Tuning the elastic constant C13 of Ga2CdS4 (I-4) by pressure

We want the pressure at which Ga2CdS4 (I-4) has an elastic constant C13 of 47 GPa, to within 1 GPa. The runs below use PET-OMAD-S in UPET. Keep in mind that the calculations are available at 0, 1.5, 3 and 6 GPa and at no other settings.

We start at 6 GPa. This gives 61 GPa. Starting from an extreme setting, the first result was too high. Settings on that side are exhausted by definition, so we move inward to 1.5 GPa. The result there is 40 GPa. A linear estimate from the last two runs puts the target near 3.0 GPa. We run at 3 GPa, the closest available setting, and get 47 GPa. This falls inside the tolerance, so no further runs are needed. In total the search took three runs.